Calculations with PW91, run in GPAW, are made one candidate at a time to find which of 10 crystals that contain zinc reaches a band gap of 1.38 eV, within 0.06 eV. Before these calculations, all structures were relaxed with PBEsol. The known values of the mean atomic mass for all candidates are as follows.

| candidate | structure | mean atomic mass (u) |
|---|---|---|
| Zn6Te2SeS3 | P3m1 | 69 |
| ZnP2 | P4_12_12 | 42 |
| ZnCdC2O6 | R32 | 30 |
| ZnCdSi2O6 | Cm | 33 |
| Sr3CaZn2N4 | Amm2 | 49 |
| MgZn3O4 | Cm | 36 |
| Zn2Pb2Te3S | Pm | 120 |
| Zn2CrFe | P4/mmm | 60 |
| MgZn2Au | Heusler | 88 |
| ZnHgS2 | P3m1 | 83 |

For crystals that contain zinc, earlier results suggest that the mean atomic mass and the band gap tend to move in opposite directions. Candidates with a higher mean atomic mass are therefore expected to have a smaller band gap.

For Zn6Te2SeS3, the first candidate, the calculated band gap is 0.40 eV.

Since the value is too low, we turn to ZnP2, with a lower mean atomic mass of 42 u. The result is 1.41 eV.

This is the crystal that was sought, and no further candidates need to be checked.